# Search among crystals that contain sulfur for a given formation energy

The aim is to find which of 17 crystals that contain sulfur has a formation energy of -0.40 eV/atom, within 0.05 eV/atom. The formation energy is calculated with PBE+D3(BJ) in CP2K, one candidate at a time.

Each candidate's mean nearest-neighbour distance, as obtained in earlier calculations, is given in the table.

| candidate | mean nearest-neighbour distance (Å) |
|---|---|
| Cd2SeS (Cc) | 2.58 |
| Cd4TeSe2S (P3m1) | 2.64 |
| ZnS (P6_3mc) | 2.33 |
| Zn3CdTe2S2 (Cmm2) | 2.47 |
| Bi4Te3S3 (P2/m) | 2.88 |
| CdHgTeS (P-4m2) | 2.65 |
| Mg4SO3 (Pm-3m) | 2.28 |
| CdHgS2 (P3m1) | 2.56 |
| AgAuS (Fddd) | 2.43 |
| LaAlS3 (I-4m2) | 2.51 |
| Sn4TeSe2S5 (Pm) | 2.66 |
| Bi4Sb4Te5SeS6 (Pm) | 2.85 |
| Cd3SeS2 (Cm) | 2.57 |
| ZnHgS2 (P6_3mc) | 2.39 |
| Mg2SnS3 (Immm) | 2.62 |
| Cd3HgSe2S2 (Pmm2) | 2.59 |
| ZnCdSeS (R3m) | 2.42 |

In crystals that contain sulfur, earlier results link a larger mean nearest-neighbour distance mostly to a higher formation energy. This trend guides which candidate comes next. ZnCdSeS comes first and gives -0.71 eV/atom. The result is too low. Next is LaAlS3, whose mean nearest-neighbour distance is larger (2.51 Å), giving -1.59 eV/atom. The result for LaAlS3 moved away from the target, against the rule of thumb, so the mean nearest-neighbour distance does not decide alone. The search continues. Since the value falls short of the target, Bi4Te3S3 follows, with a larger mean nearest-neighbour distance (2.88 Å) and a result of -0.33 eV/atom. The last two results, joined by a straight line, point to a mean nearest-neighbour distance of about 2.86 Å. The nearest candidate left is Bi4Sb4Te5SeS6 (2.85 Å), which gives -0.22 eV/atom. Against the rule of thumb, Bi4Sb4Te5SeS6 moved the result away from the target. The mean nearest-neighbour distance is not all that counts, and the search goes on. To lower the result, Sn4TeSe2S5 is chosen for its smaller mean nearest-neighbour distance of 2.66 Å. It gives -0.38 eV/atom. This is within tolerance of the target, -0.40 eV/atom, so this crystal is the one sought. The search took five runs.